The question addressed was which of 12 silver-doped crystals attains a change in volume per atom of 1.626 %, within 0.100 %. The change in volume per atom was calculated successively for single candidates, using PBEsol with VASP 6.6.1.

The candidates are listed below together with their distance to the site's neighbours, taken from earlier calculations.

| candidate | crystal structure | defect | mean distance to neighbours (Å) |
|---|---|---|---|
| Al4CuRu | I422 | Ag-doped, cell of 24 atoms | 2.6288 |
| BaCu2As2 | I4/mmm | Ag-doped, cell of 25 atoms | 2.6136 |
| ZnSnN2 | R3m | Ag-doped, cell of 28 atoms | 2.2315 |
| MgIn2 | I4/mmm | Ag-doped, cell of 27 atoms | 3.1356 |
| In2Au2SnSb | Pmm2 | Ag-doped, cell of 24 atoms | 3.1004 |
| Si3GeO8 | Cmmm | Ag-doped, cell of 24 atoms | 1.9988 |
| Mg3ZnS4 | Pm-3m | Ag-doped, cell of 32 atoms | 2.6664 |
| Mg3ZnO4 | Pm-3m | Ag-doped, cell of 32 atoms | 2.2478 |
| Al4CuPt | P4/mmm | Ag-doped, cell of 24 atoms | 2.6187 |
| TiAl3Cu | P3m1 | Ag-doped, cell of 30 atoms | 2.7354 |
| Al2Pt | I4/mmm | Ag-doped, +1% biaxial strain in the (001) plane, cell of 24 atoms | 2.6385 |
| MgZnO2 | P3m1 | Ag-doped, cell of 36 atoms | 2.1894 |

Earlier results for silver-doped crystals show that those with a larger distance to the site's neighbours mostly have a smaller change in volume per atom. This is used to guide the choice of candidates.

The search was started with Ag-doped Si3GeO8. Its change in volume per atom was found to be 5.580 %. The value exceeds the target. Accordingly, Ag-doped TiAl3Cu, whose distance to the site's neighbours is larger at 2.7354 Å, was calculated next and yielded 1.646 %. The target of 1.626 % is thus met within the tolerance, and the search is concluded after two runs.